**A worked search: band gap across crystals that contain zinc**

We have 14 crystals that contain zinc. We want one with a band gap of 1.591 eV, give or take 0.100 eV. Each candidate is calculated in turn, using r2SCAN in VASP 6.6.1. The structures used here were not relaxed with the same method. They had been relaxed with LDA first. Each candidate's mean atomic mass is known in advance. The table gives it:

<table>
<tr><th>candidate</th><th>mean atomic mass (u)</th></tr>
<tr><td>Ta2Zn4O9 (P-3c1)</td><td>51.16</td></tr>
<tr><td>ZnSiP2 (I-42d)</td><td>38.85</td></tr>
<tr><td>ZnSnN2 (R3m)</td><td>53.03</td></tr>
<tr><td>MgZnO2 (Cmmm)</td><td>30.42</td></tr>
<tr><td>ZnCd2Hg3Te6 (Cm)</td><td>138.13</td></tr>
<tr><td>MgZn4PbS6 (R3m)</td><td>57.12</td></tr>
<tr><td>ZnPtSi2 (P-3m1)</td><td>79.16</td></tr>
<tr><td>Mg3ZnS4 (P4/mmm)</td><td>33.32</td></tr>
<tr><td>MnZn3Be3Co (P-4m2)</td><td>42.13</td></tr>
<tr><td>HfZn6W (P4/mmm)</td><td>94.33</td></tr>
<tr><td>ZnPbTeSe (P3m1)</td><td>119.79</td></tr>
<tr><td>MgZn3CdS5 (R3m)</td><td>49.32</td></tr>
<tr><td>ZnHgSe2 (R3m)</td><td>105.98</td></tr>
<tr><td>MgZn2CdO4 (Pmm2)</td><td>41.43</td></tr>
</table>

We can use a trend seen in crystals that contain zinc. Those with a higher mean atomic mass mostly have a smaller band gap. First up: MnZn3Be3Co. We get a band gap of 0.000 eV. With the result below the target, the search moved to MgZnO2, whose mean atomic mass is lower at 30.42 u, and obtained 2.627 eV. Draw a straight line through the last two results. It puts the target at a mean atomic mass of about 35.04 u. Of the candidates left, Mg3ZnS4 comes nearest, at 33.32 u. It gives 1.572 eV. This crystal meets the target, 1.591 eV, and we stop after three runs.